Searching films that contain selenium for a target electron affinity

The aim is to find, among 12 films that contain selenium, one whose electron affinity comes to 1.7 eV, within 0.1 eV. I ran PBEsol in GPAW 26.7.0 for one candidate at a time.

Here are the candidates with their mean nearest-neighbour distance, as found in earlier calculations:

| candidate | crystal structure | film | mean nearest-neighbour distance (Å) |
|---|---|---|---|
| Ti3Se2O4(001) | – | 7 Å, Se at the surface | 2.04 |
| Ge2SnSe3(010) | Cm | 4.0 Å | 2.59 |
| LiAsSe2(010) | Cc | 13.5 Å | 2.45 |
| Sc2TeSeO(11-20) | R3m | 3.7 Å | 2.32 |
| GaAgSeS(010) | Cc | 8.2 Å | 2.37 |
| Zn4Te2SeS(11-20) | P3m1 | 6.1 Å | 2.41 |
| CuAgSnSe3(010) | Cm | 8.3 Å | 2.45 |
| Li2Ga2Se3S(010) | Cm | 9.8 Å | 2.35 |
| PtTeSe(11-20) | P3m1 | 3.9 Å | 2.50 |
| CsKSe(110) | half-Heusler | 14.2 Å | 3.37 |
| GaCuTeSe(010) | Cc | 8.2 Å | 2.41 |
| RbLiSe(100) | P4/nmm | 11.4 Å | 2.80 |

I chose candidates using a trend from earlier results for films that contain selenium. Within this group, a larger mean nearest-neighbour distance is mostly accompanied by a smaller electron affinity.

I started with PtTeSe(11-20), whose electron affinity came out as 4.1 eV. The value lies above the target, so I went on to CsKSe(110), whose mean nearest-neighbour distance is larger (3.37 Å). It gave 1.7 eV. That matches the target of 1.7 eV within the tolerance, which makes this crystal the one sought. The search took two runs.